### Locating the biaxial strain in the (0001) plane at which GaN (wurtzite) attains a given strain normal to the plane

The aim here is to find the biaxial strain in the (0001) plane for which GaN (wurtzite) has a strain normal to the plane of 0.944 %, within 0.090 %, using AM05 calculations in SIESTA. Runs are limited to -2, -1, +1 and +2 %, and no intermediate settings are available.

Starting at -1 %, we obtain 0.477 %. Physically, a crystal that is stretched in a plane usually gets thinner across it. As the value so far is too low, the next run was made with -2 %, which yields 0.957 %. This lies within the tolerance, and the search is complete after two runs in total. From an interpolation between the runs, exactly 0.944 % would lie near -1.97 %.